# Adjusting pressure in MgSiO3 (Cmcm) until the volume per atom matches the target

Goal: a volume per atom of 8.138 Å³ for MgSiO3 (Cmcm), within 0.008 Å³, by tuning the pressure. Calculations: PBEsol in GPAW. For this, I am restricted to runs at 0, 1.5, 3 and 4.5 GPa.

Run 1 at 0 GPa: 8.247 Å³. So far the result is too high. I know that pressure lowers the volume per atom, so the next setting to try was 3 GPa. It gave 8.134 Å³. Good enough: the result is within tolerance, and I made two runs in total.